**Finding the biaxial strain in the (010) plane that gives Y2ScInN4 (P2/m) the wanted maximum zone-centre phonon frequency without LO shift**

So here's the problem: for Y2ScInN4 (P2/m), what biaxial strain in the (010) plane gives a maximum zone-centre phonon frequency without LO shift of 584 cm⁻¹, to within 1 cm⁻¹? We'll work it out with PBEsol calculations in Quantum ESPRESSO 7.5. Runs exist for -1.5, -1, -0.5 and 0 %. Those are the only settings we can pick from.

So first we try 0 %. That gives 574 cm⁻¹. So the opening run was at the edge of the range, and it gave too low a value. There is no room to go further out, which means every remaining candidate is on one side. We take -0.5 % next and get 579 cm⁻¹. A linear estimate from the last two points puts the target near -1.00 %. So we go to -1 %, the closest available setting, and get 584 cm⁻¹. So the result falls within the tolerance, and the search is finished after three runs.

The table below gathers the runs we just walked through, listed in the order they were done.

```
strain (%)  max. phonon at Γ, no LO shift (cm⁻¹)
0                                            574
-0.5                                         579
-1                                           584
```